Finding a crystal with the wanted density among crystals of two elements

Among 9 crystals of two elements, we want one whose density comes to 11.81 g/cm³, within 0.30 g/cm³. Calculations run one candidate at a time with SevenNet-0 in SevenNet.

The following table gives the known mean atomic mass of each candidate.

| candidate | structure | mean atomic mass (u) |
|---|---|---|
| YCu | Pnma | 76 |
| PtPb2 | P31m | 203 |
| CuSn | NiAs type | 91 |
| CoS | rock salt | 45 |
| TiCu | P4/mmm | 56 |
| SrO2 | Cmcm | 40 |
| PdRu | CsCl type | 104 |
| Ta3Sn | P6_3/mmc | 165 |
| Sc2C | CdI2 type | 34 |

Among crystals of two elements, a higher mean atomic mass has mostly gone with a higher density in earlier results. We use that to guide the choice. We start with CoS, which gives a density of 5.90 g/cm³. That is too low, so a crystal with a higher mean atomic mass is next: PdRu, whose mean atomic mass is 104 u. It gives 11.81 g/cm³. That fits the target of 11.81 g/cm³, so this crystal is the answer.